The workflow varies the pressure for SiC (P6_3mc). It stops when the calculated mean nearest-neighbour distance is within 0.0020 Å of 1.8542 Å. All runs use PBE in Quantum ESPRESSO 7.5. Calculations are restricted to the settings 0, 5, 10 and 15 GPa.

A first calculation is made at 0 GPa. It returns 1.8936 Å.

The current value is too high. It is known that pressure usually brings the atoms closer together. The search therefore moves to 5 GPa, which gives 1.8796 Å.

The last two results define a straight line. This line meets the target at about 14.1 GPa. The next run uses the nearest setting, 15 GPa, and gives 1.8549 Å.

The target of 1.8542 Å is reached within the tolerance. The search stops after three runs.

The following table summarizes every run. Rows follow the order in which the runs were made.

| pressure (GPa) | mean nearest-neighbour distance (Å) |
|---|---|
| 0 | 1.8936 |
| 5 | 1.8796 |
| 15 | 1.8549 |